Goal: find which of 10 crystals of space group Pmn2_1 has a mean nearest-neighbour distance of 2.3508 Å, within 0.0300 Å. We calculate the mean nearest-neighbour distance one candidate at a time with PBEsol in VASP. We already have the mean atomic mass for all candidates, listed here:

| candidate | mean atomic mass (u) |
|---|---|
| InPd2As | 100.65 |
| LiAgH2 | 29.21 |
| WSnO5 | 54.65 |
| ZrTaIr2Si2 | 118.80 |
| TaVO4 | 49.31 |
| MgCdSn2O6 | 47.01 |
| InNi2Sb | 88.49 |
| Zn3TeN4 | 47.47 |
| PtRu | 148.07 |
| ZrNiSi2 | 51.52 |

In earlier results for crystals of space group Pmn2_1, those with a higher mean atomic mass mostly showed a larger mean nearest-neighbour distance. So we lean on the mean atomic mass when choosing. WSnO5 goes first and gives 1.8865 Å. That falls short. Trying a higher mean atomic mass with InPd2As (100.65 u) gives 2.5774 Å. The linear estimate points to a mean atomic mass of about 85.56 u. Closest among the rest is InNi2Sb, with 88.49 u. Result: 2.5587 Å. After three runs, the search ends without a suitable crystal. By the guiding rule and what we've computed, its mean atomic mass should lie between 54.65 u and 88.49 u. No untried candidate does. The best we got was 2.5587 Å, for InNi2Sb.